## Which of the crystals that contain copper has the wanted band gap?

The task is to find, among 12 crystals that contain copper, a crystal whose band gap is 1.704 eV to within 0.060 eV. I run MVS calculations in VASP 6.6.1 for one candidate after another. All structures come from an earlier relaxation with HSE06.

The mean atomic mass of each candidate is already known and is listed below.

\begin{tabular}{lrr}
\hline
candidate & structure & mean atomic mass (u) \\
\hline
Al2CuAuS4 & I-4 & 55 \\
ZnGa2CdCu2S6 & P1 & 53 \\
GaCuS2 & I-42d & 49 \\
CuInS2 & I-42d & 61 \\
GaCdCuS3 & Cm & 57 \\
Cu4Se3C4SN4 & R3m & 39 \\
GaInCu2S4 & I-4 & 55 \\
Zn2GaCuTe4 & I-42m & 97 \\
AlCuS2 & I-42d & 39 \\
GaCuSe2 & I-42d & 73 \\
ZnGaCuS3 & Cm & 49 \\
Cu2HgGeS4 & I-42m & 66 \\
\hline
\end{tabular}

Earlier results on crystals that contain copper link a higher mean atomic mass to a smaller band gap in most cases, and I rely on that when picking candidates.

First I calculate Cu2HgGeS4, which gives 0.907 eV. Too low, so the next candidate should have a lower mean atomic mass. I pick GaCuS2, with 49 u, which gives 1.740 eV. So this is the crystal the search was after, and I stop here.